For CeNO4 (Cmcm), the strain along [100] under uniaxial stress is varied until the uniaxial stress reaches 0.50 GPa within 0.10 GPa. All runs use MACE-MPA-0 in MACE. The set of permitted settings is limited to -3, -1.5, +1.5 and +3 %.

The initial run is made at −1.5 % and gives −0.64 GPa. It is known that more stretching needs more tensile stress. As the value so far is too low, +3 % is the appropriate next setting. It yields 0.79 GPa. A straight line through the last two runs reaches the target at about +2.1 %. The nearest available setting is +1.5 %, which gives 0.43 GPa. The result matches the target 0.50 GPa within the tolerance, so no further runs are needed.